We searched 16 crystals of space group C2/m for a maximum zone-centre phonon frequency without LO shift of 322.0 cm⁻¹ (within 20.0 cm⁻¹). The maximum zone-centre phonon frequency without LO shift of each candidate was computed in turn with PBEsol in VASP 6.6.1. For reference, the table below lists the volume per atom of each candidate, taken from earlier calculations.

| candidate | volume per atom (Å³) |
|---|---|
| Ti5VC6 | 9.681 |
| Pt3Se4S2 | 19.091 |
| PbSbS2Br | 27.545 |
| HfTiGe2O8 | 10.413 |
| NaCu3S2 | 15.893 |
| Si | 20.837 |
| Mg3CdF8 | 11.922 |
| Pb4Te2SeS | 30.055 |
| MgZn6O7 | 9.701 |
| Y2C3N6 | 12.468 |
| KHgO | 24.783 |
| WAs2 | 16.735 |
| WMoSi4 | 13.333 |
| Al3InO6 | 10.778 |
| YSc4N5 | 11.826 |
| Nb2Mo3 | 16.097 |

We are guided by earlier results for crystals of space group C2/m, in which a larger volume per atom mostly came with a lower maximum zone-centre phonon frequency without LO shift.

First in line is Mg3CdF8. Its maximum zone-centre phonon frequency without LO shift is 500.1 cm⁻¹. This is too high, so we turn to a crystal with a larger volume per atom: WMoSi4, whose volume per atom is 13.333 Å³. It gives 440.0 cm⁻¹. The last two results, joined by a straight line, suggest a volume per atom of about 16.103 Å³. Among the remaining crystals, Nb2Mo3 with 16.097 Å³ is closest. Its result is 255.7 cm⁻¹. From a linear estimate based on the last two results, the target corresponds to a volume per atom near 15.103 Å³. The closest remaining candidate is NaCu3S2 (15.893 Å³), which yields 327.1 cm⁻¹. The result falls within the tolerance, so this is the crystal the search was after.